We search 9 crystals of two elements for a crystal whose maximum zone-centre phonon frequency without LO shift is 181 cm⁻¹ to within 20 cm⁻¹. Each candidate is calculated separately with WC, using SIESTA 5.4.2. The following table collects the volume per atom of the candidates, as obtained in earlier calculations.

\begin{tabular}{lrr}
\hline
candidate & structure & volume per atom (Å³) \\
\hline
CuAg3 & Cu3Au type & 15.6 \\
ScS & rock salt & 17.1 \\
SnSb & P4/mmm & 28.8 \\
PtAs2 & Pa-3 & 18.2 \\
PdAs2 & Pa-3 & 18.3 \\
TiO2 & rutile & 10.4 \\
Zn3Au & P-6m2 & 14.8 \\
InAu2 & P6\_3/mmc & 18.7 \\
WO3 & ReO3 type & 13.9 \\
\hline
\end{tabular}

The choice is guided by earlier results for crystals of two elements, in which a larger volume per atom mostly goes with a lower maximum zone-centre phonon frequency without LO shift.

TiO2 is the first candidate. Its result is 804 cm⁻¹. This is too high, so we move to a crystal with a larger volume per atom: SnSb, with 28.8 Å³. It gives 119 cm⁻¹. Since the result is below the target, the next candidate should have a smaller volume per atom. We choose InAu2 (18.7 Å³), which gives 170 cm⁻¹. This crystal meets the target within the tolerance, and no further candidates need to be checked.